For GeS2 (I-42d) we set out to find the share of Ge replaced by Sn at which its static permittivity reaches 9.60, within 0.05, by calculation with PBEsol in the unnamed code. The calculations could only be carried out at 0, 25, 50, 75 and 100 %, so the answer has to be read from these settings.

A first run at 0 % yielded 9.21.
Since the first result was too low and had come from a setting at the edge of the range, every remaining candidate lay on a single side of it. The search moved to 25 %, and this run gave 9.43.
From a linear estimate based on the last two runs we expected the target at about 44 %, so we ran at 50 %, the closest setting available, and obtained 9.63.
This lies within the tolerance, so the search ended here after three runs.

The table below lists all runs described so far, in the order in which they were made.

```
share replaced (%)	static relative permittivity
0	9.21
25	9.43
50	9.63
```